It is to be found which of 12 crystals of space group Pna2_1 reaches a lattice parameter c of 4.8953 Å to within 0.0900 Å. For this, MACE-MPA-0+D3(BJ) calculations in MACE are run on one candidate at a time.

The following table gives the mean atomic mass, already known, for each candidate.

| candidate | mean atomic mass (u) |
|---|---|
| MgSiSb2 | 74.0 |
| LiH3CS3 | 14.8 |
| SiO2 | 20.0 |
| LiGaO2 | 27.2 |
| ScAlN2 | 25.0 |
| MgGeN2 | 31.2 |
| LiNbO3 | 29.6 |
| MgZnO2 | 30.4 |
| Zn2NCl | 45.1 |
| ZnGeN2 | 41.5 |
| ZnSiN2 | 30.4 |
| MgSiN2 | 20.1 |

For crystals of space group Pna2_1, it is known from earlier results that a higher mean atomic mass mostly goes with a larger lattice parameter c. Candidates are chosen with this in mind. A first calculation was made for ZnSiN2, giving 5.0389 Å. That is too high, so the next candidate should have a lower mean atomic mass: LiGaO2, with a mean atomic mass of 27.2 u. It gives 5.0447 Å. Contrary to the rule of thumb, LiGaO2 gave a value further from the target, which shows that the mean atomic mass does not decide the matter alone. The search was then continued. Since the result was too high, ScAlN2 was chosen next for its lower mean atomic mass of 25.0 u. A value of 4.9253 Å was obtained. The result matches the target, 4.8953 Å, and this crystal is accepted. The search is completed after three runs.